This run series determines the strain along [1-100] under uniaxial stress at which the mean nearest-neighbour distance of SiSnC2 (P3m1) reaches 1.9576 Å, within 0.0009 Å. Each run is a PBEsol calculation in VASP 6.6.1. The available settings are limited to -3, -1.5, 0, +1.5 and +3 %.

At +3 %, the first run gives 1.9698 Å.

The value so far is too high. Since stretching a crystal usually moves its atoms apart, the next setting is taken from the side this points to. That setting is +1.5 %. It gives 1.9673 Å.

Fitting a straight line to the last two runs gives an estimate of −4.3 %. The run is made at −3 %, the nearest available setting. The result is 1.9518 Å.

The linear estimate through the two latest points is −1.3 %. Rounded to an available setting, this is −1.5 %. The calculation there gives 1.9580 Å.

The target of 1.9576 Å is reached within the tolerance. The search stops after four runs.